Goal: find the pressure at which InSe (P6_3/mmc) has a band gap of 0.422 eV, give or take 0.006 eV. Method: PBE+D4 in CP2K. For this check, the available settings are 0, 0.5, 1, 1.5 and 2 GPa, so the answer has to come from one of those.

At 0 GPa the result is 0.340 eV. First run: an extreme setting, and the value is too low. There is nothing further out in that direction, so the search moves the other way. 1 GPa gives 0.385 eV.

A linear estimate gives about 1.82 GPa. The closest available setting is 2 GPa, with 0.464 eV. The last two runs, joined by a straight line, hit the target at roughly 1.47 GPa. 1.5 GPa is the nearest setting I can use, and it gives 0.425 eV. That is within the tolerance, so the search stops here.